The Young's modulus across crystals that contain sulfur and the search for a target value

Among 10 crystals that contain sulfur, we look for a Young's modulus of 86.75 GPa, within 3.00 GPa, and run LDA in VASP on one candidate at a time. Earlier calculations give the volume per atom of each candidate, as the table lists.

\begin{tabular}{lrr}
\hline
candidate & structure & volume per atom (Å³) \\
\hline
CdZnS2 & P-4m2 & 21.21 \\
Li3PSe2S2 & Fmm2 & 19.86 \\
MgS & wurtzite & 21.93 \\
ZnIn2Se2S2 & Cmm2 & 24.12 \\
Zn2SeS & P4/mmm & 16.63 \\
BaNbSO2 & P4/mmm & 16.32 \\
Mg2SeS & R3m & 23.63 \\
Hg6TeSe3S2 & P3m1 & 27.89 \\
Cd4Te3S & Pmm2 & 30.60 \\
MgCdS2 & P3m1 & 23.00 \\
\hline
\end{tabular}

The choice follows a trend in earlier results for crystals that contain sulfur: a larger volume per atom usually comes with a lower Young's modulus. Our first calculation, on Li3PSe2S2, returns 29.04 GPa. The value falls short, so we move to BaNbSO2, with a smaller volume per atom of 16.32 Å³. It returns 188.55 GPa. Too high. The next candidate, Zn2SeS, has a larger volume per atom (16.63 Å³) and yields 121.14 GPa. The screening stops at this point. For the target of 86.75 GPa, the results so far and the guiding rule call for a volume per atom between 16.63 Å³ and 19.86 Å³. None of the candidates still untried lies in that interval. Of the crystals computed, Zn2SeS comes closest, with 121.14 GPa.